## Finding the biaxial strain in the (0001) plane that gives ZnSiN2 (R-3m) a target transverse speed of sound

At what biaxial strain in the (0001) plane does the transverse speed of sound of ZnSiN2 (R-3m) come to 4.677 km/s, within 0.020 km/s? To find out, we ran PBEsol calculations in Quantum ESPRESSO 7.5 at several settings. The settings open to us are -1.6, -0.8, 0, +0.8 and +1.6 %, and no runs are possible in between.

A first run at -1.6 % comes out at 4.776 km/s. The first run used the setting at the very end of the range, and its result came out too high. That leaves only the settings on one side of it, so the next run used -0.8 %, which gave 4.719 km/s.

The linear estimate from the last two runs is about -0.21 %. The closest setting we can use is 0 %, which yields 4.633 km/s. Between the neighbouring settings -0.8 % and 0 % the result passes the target of 4.677 km/s, yet neither of them lands within the tolerance. The closest we can get is -0.8 %, which gives 4.719 km/s. A linear estimate between the two places the target at about -0.41 %.